Among 10 crystals of two elements, we are looking for a c-axis phonon-limited resistivity at 300 K of 17.5 μΩ cm, within 0.9 μΩ cm, calculating one candidate after another with r2SCAN in the unnamed plane-wave code.

Earlier calculations already give the Fermi velocity of each candidate, listed below.

| candidate | structure | mean Fermi velocity (×10⁵ m/s) |
|---|---|---|
| YAu2 | I4/mmm | 6.9 |
| Cu3Au | I4/mmm | 10.8 |
| PtRh | P4/nmm | 3.6 |
| LaS | NiAs type | 3.9 |
| Pt2Sn | I4/mmm | 10.9 |
| NbRe2 | I4/mmm | 6.5 |
| TiAl | NiAs type | 3.2 |
| V3W | P4/mmm | 4.0 |
| NbB2 | P6/mmm | 8.5 |
| Ag3Sn | I4/mmm | 9.6 |

We lean on earlier results for crystals of two elements, in which a higher Fermi velocity mostly goes together with a lower c-axis phonon-limited resistivity at 300 K. Our first calculation, for TiAl, gives 60.0 μΩ cm. Too high. Going to a higher Fermi velocity, we tried Pt2Sn (10.9 ×10⁵ m/s) and got 3.6 μΩ cm. Going by a linear estimate from the last two results, the target lies at a Fermi velocity of about 9.0 ×10⁵ m/s. The best match left is NbB2 at 8.5 ×10⁵ m/s, giving 9.9 μΩ cm. Drawing a straight line through the two latest results, the target should sit at a Fermi velocity of roughly 5.6 ×10⁵ m/s. Among those left, NbRe2 is nearest at 6.5 ×10⁵ m/s. Its result is 18.0 μΩ cm. That matches the target of 17.5 μΩ cm, so this crystal is our answer and the search is done.